To find a crystal among 8 crystals of space group P-4m2 with an entropy at 298 K of 24.2 J/(K·mol of atoms) (within 0.6 J/(K·mol of atoms)), I calculated candidates one at a time using LDA in Quantum ESPRESSO.

For each candidate, the mean nearest-neighbour distance is available from earlier calculations:

```
candidate	mean nearest-neighbour distance (Å)
Li2Al2SiGe	2.532
In2AsP	2.551
Be2TeSe	2.277
Al2AsP	2.382
AlInAs2	2.490
AlBP2	2.096
GaInAs2	2.489
Be2TeS	2.196
```

To pick the next candidate, it helps that earlier results for crystals of space group P-4m2 show the entropy at 298 K mostly rising with the mean nearest-neighbour distance: a larger mean nearest-neighbour distance tends to mean a higher entropy at 298 K. First up is AlInAs2, which gives 32.8 J/(K·mol of atoms). Since the result is above the target, I picked Be2TeSe, with a smaller mean nearest-neighbour distance of 2.277 Å, and got 23.7 J/(K·mol of atoms). Close enough: this is the crystal that was wanted.